The target is a surface energy of 4.128 J/m², within 0.100 J/m², among 10 films with (11-20) faces. Each candidate's surface energy is calculated in turn with r2SCAN in the unnamed plane-wave code.

Previous calculations provide the mean nearest-neighbour distance for all candidates, as follows:

```
candidate           crystal structure    film  mean nearest-neighbour distance (Å)
ScInN2(11-20)                    R-3m  11.5 Å                                 2.19
ZrWC2(11-20)                    P-6m2   6.2 Å                                 2.09
MgZn2Cd2Te5(11-20)                R3m   4.5 Å                                 2.65
Al3Ag(11-20)                    P-6m2  13.0 Å                                 2.75
GaAgBrN(11-20)                    R3m  10.0 Å                                 2.10
Ta2CS(11-20)                     R-3m  14.6 Å                                 2.27
CuAuPdSn2(11-20)                 P3m1   4.4 Å                                 2.67
Sr2ScBiO6(11-20)                  R-3   5.8 Å                                 2.09
AlGaO3(11-20)                     R-3   7.4 Å                                 1.84
TiB2(11-20)                    P6/mmm   7.5 Å                                 1.93
```

Earlier results for films with (11-20) faces show that those with a larger mean nearest-neighbour distance mostly have a lower surface energy. I used this to choose the candidates. I started with GaAgBrN(11-20). Its surface energy comes out as 0.267 J/m². The value is too low, so a smaller mean nearest-neighbour distance is needed. TiB2(11-20), at 1.93 Å, gives 4.155 J/m². This is the crystal in question. The search is finished after two runs.